The volume per atom of ScInO3 (R3c) as a function of share of Sc replaced by Y

For ScInO3 (R3c), we seek the share of Sc replaced by Y at which the volume per atom equals 14.15 Å³ within 0.07 Å³, using SevenNet-0 calculations in SevenNet. For reference, the available settings are 0, 25, 50, 75 and 100 %, and no others.

At 75 %, the first calculation yields 13.77 Å³.

That lies too low. To see how the value responds, a second run follows at 100 %, giving 14.11 Å³. With this, the target of 14.15 Å³ is reached within the tolerance, and no further runs are needed.